Take 13 crystals of space group P-4m2. We're looking for a minimum direct gap of 1.94 eV, to within 0.09 eV. We compute one candidate at a time, with PBEsol in Quantum ESPRESSO 7.5.

Earlier calculations gave the formation energy for every candidate. The table lists them.

```
candidate  formation energy (eV/atom)
NaTiCuN2                       -0.656
YAlN2                          -1.303
Ga3InP4                        -0.339
CsTiCuN2                       -0.635
Be4Te3Se                       -0.439
Al2AsP                         -0.502
B2SbP                           0.092
Zn6Te5S                        -0.433
GaAl3N4                        -1.277
YTaO4                          -3.155
HgPbS2                         -0.209
ZnPbS2                         -0.468
Cd4TeS3                        -0.537
```

We look at earlier results for crystals of space group P-4m2. Those with a higher formation energy mostly show a smaller minimum direct gap. So we choose with that in mind.

Let's begin with GaAl3N4. We get 3.25 eV. The value is too high, so we move to a higher formation energy. We take HgPbS2 (-0.209 eV/atom) and get 0.93 eV. From the last two points, a straight line gives a formation energy of roughly -0.674 eV/atom. NaTiCuN2 is closest among the rest, at -0.656 eV/atom. We get 1.40 eV. So the search ends without a match. From what we have seen, and from the rule we used, the right crystal would have its formation energy between -1.277 eV/atom and -0.656 eV/atom. No remaining candidate has that. The closest was NaTiCuN2, with 1.40 eV.